Target lattice parameter a for MgAlInO4 (R3m): search over pressure

This search targets a lattice parameter a of 3.2919 Å, within 0.0020 Å, for MgAlInO4 (R3m), varying the pressure. All runs use PBE in ABINIT. Calculations are available only at the following settings: 0, 1.5, 3 and 4.5 GPa.

Starting at 0 GPa, the calculation returns 3.3161 Å. It is known that pressure usually shortens the lattice parameters. As the value was too high, the search moved to 3 GPa, and the result was 3.2956 Å.

The last step went in the right direction but not far enough. The next run, further on at 4.5 GPa, gives 3.2860 Å. Neither 3 GPa nor 4.5 GPa gives a result within the tolerance of the target value, although the target of 3.2919 Å lies between their results and no setting lies between them. The best available result is 3.2956 Å, at 3 GPa. By linear interpolation, the target would be reached near 3.6 GPa.